PBE+D3(BJ) calculations in GPAW, one candidate at a time, are used to find which of 14 sheets that contain selenium reaches a minimum direct gap of 0.375 eV within 0.060 eV.

Earlier calculations give the mean nearest-neighbour distance of each candidate:

| candidate | form | mean nearest-neighbour distance (Å) |
|---|---|---|
| WMoTe2Se2 | 2 layers | 2.611 |
| BiAsTeSe2 | turned 180°, Te over Se | 2.829 |
| SbAsTeSe2 | 3 layers | 2.775 |
| Ga5In3Se8 | 2 layers | 2.514 |
| Sn3SeS5 | 3 layers | 2.592 |
| BiSbSe3 | turned 180°, Se over Se | 2.857 |
| Bi2Se3 | turned 180°, Se over Bi | 2.899 |
| Ga6TeSe5 | single layer | 2.483 |
| PtSe2 | turned 180°, Se over Se | 2.516 |
| W3Se2S4 | single layer | 2.437 |
| ReSeS | 2 layers | 2.414 |
| NbBiSe2S2 | single layer | 2.523 |
| Bi2Se2S | parallel, Se over S | 2.874 |
| Ga3SeS2 | 3 layers | 2.381 |

Earlier results for sheets that contain selenium show that a larger mean nearest-neighbour distance mostly goes with a smaller minimum direct gap, which guides the choice. The calculation begins with ReSeS and yields 1.305 eV. Since the value lies above the target, we turn to SbAsTeSe2, whose mean nearest-neighbour distance is larger at 2.775 Å. It gives 0.320 eV. This crystal is the one sought, and the search ends.